Adjusting the strain along [111] under uniaxial stress to obtain a chosen minimum direct gap for NaI (rock salt)

To find the strain along [111] under uniaxial stress at which NaI (rock salt) has a minimum direct gap of 3.887 eV, within 0.009 eV, a series of PBE+D3 calculations was run in SIESTA. Runs can be performed at -4.5, -3, -1.5 and 0 %, and at no settings in between.

The first run, at 0 %, gives 3.944 eV.

The opening run sat at one end of the available settings, and the value it produced was too high. The remaining candidates all lie on one side, so −1.5 % comes next. Its result is 3.892 eV. Since this falls within the tolerance, the search is finished.